For WSe2 (P6_3/mmc), the biaxial strain in the (0001) plane is varied until the calculated mean nearest-neighbour distance equals 2.534 Å within 0.001 Å. All runs use PBE+D3(BJ) in GPAW 26.7.0. Only the following settings can be evaluated: -4.5, -3, -1.5 and 0 %.

The first run, at -3 %, gives 2.518 Å. At this stage the result is too low. It is known that stretching a crystal usually moves its atoms apart. The search therefore moves to 0 %, where the value is 2.534 Å. The result agrees with the target of 2.534 Å within the tolerance, so no further runs are needed.